Selection of a crystal from crystals that contain rhodium by its mean nearest-neighbour distance

Among 10 crystals that contain rhodium, a crystal with a mean nearest-neighbour distance of 2.581 Å, within 0.008 Å, is sought. Calculations with r2SCAN in VASP 6.6.1 are carried out for one candidate after another. The mean atomic mass of each candidate is already known and is listed below.

<table>
<tr><th>candidate</th><th>structure</th><th>mean atomic mass (u)</th></tr>
<tr><td>TaAl7Rh3W</td><td>P312</td><td>71.87</td></tr>
<tr><td>TiRh</td><td>CsCl type</td><td>75.39</td></tr>
<tr><td>ScRhS</td><td>half-Heusler</td><td>59.98</td></tr>
<tr><td>AlGaRh2</td><td>Heusler</td><td>75.63</td></tr>
<tr><td>RhIr</td><td>Pmm2</td><td>147.56</td></tr>
<tr><td>Li2AlRh</td><td>F-43m</td><td>35.94</td></tr>
<tr><td>Al6Cu2Rh</td><td>C2/m</td><td>43.54</td></tr>
<tr><td>RhAgO2</td><td>R-3m</td><td>60.69</td></tr>
<tr><td>LaRhSn3</td><td>I4mm</td><td>119.59</td></tr>
<tr><td>Rh2Sn</td><td>Pnma</td><td>108.18</td></tr>
</table>

A trend known from earlier results for crystals that contain rhodium was used: a higher mean atomic mass mostly goes with a larger mean nearest-neighbour distance.

The calculation for the first candidate, RhAgO2, yields 2.189 Å. A crystal with a higher mean atomic mass is required, as the last value is too low. RhIr, whose mean atomic mass is 147.56 u, yields 2.688 Å. The straight line through the two latest results indicates a mean atomic mass of about 128.93 u. Among those left, LaRhSn3, at 119.59 u, is nearest. It yields 2.746 Å. The result for LaRhSn3 has moved away from the target, against the rule of thumb, so the mean atomic mass is not all that counts. The search is continued. Since the value is too high, a candidate with a lower mean atomic mass is chosen. AlGaRh2 (75.63 u) gives 2.589 Å. The target of 2.581 Å is met by AlGaRh2, with 2.589 Å.